### Picking one of the crystals that contain germanium by its minimum direct gap

Which of 12 crystals that contain germanium has a minimum direct gap of 2.51 eV, within 0.20 eV? To find out, we calculate the minimum direct gap for one candidate after another with G0W0@PBE in VASP 6.6.1. The geometries were taken from an earlier relaxation with LDA.

The following table lists the mean atomic mass of all candidates, which is already available.

```
candidate     structure  mean atomic mass (u)
SiGeSn2O8          C2/m                  38.8
MgGeN2              R3m                  31.2
HfPtGe     half-Heusler                 148.7
Ge3SnO8            C2/m                  38.7
TiSi3Ge4          P-43m                  52.8
SiGe               P3m1                  50.4
ZrGeO4            I-4m2                  38.0
GeO2             P3_221                  34.9
Mg2SiGeO6            R3                  24.5
GeF2           fluorite                  36.9
HfGeO4               Pc                  52.5
Si3Ge             P-4m2                  39.2
```

Since earlier results for crystals that contain germanium show that those with a higher mean atomic mass mostly have a smaller minimum direct gap, we let the mean atomic mass guide which candidate comes next.

1. The first candidate is TiSi3Ge4, and its minimum direct gap comes out as 0.88 eV.
2. Below target. The next choice is Mg2SiGeO6, with a lower mean atomic mass of 24.5 u. Its result is 7.74 eV.
3. The linear estimate from the last two results is a mean atomic mass of about 46.1 u, so we take SiGe, whose mean atomic mass of 50.4 u is nearest among those left. It gives 1.43 eV.
4. Below target. A candidate with a lower mean atomic mass is taken: MgGeN2, mean atomic mass = 31.2 u, giving 1.60 eV.

The search ends here without a match. Going by the results so far and the rule that guided the search, the crystal we are after should have a mean atomic mass between 24.5 u and 31.2 u, but none of the candidates we have not yet tried falls in that range. The closest result came from MgGeN2, at 1.60 eV.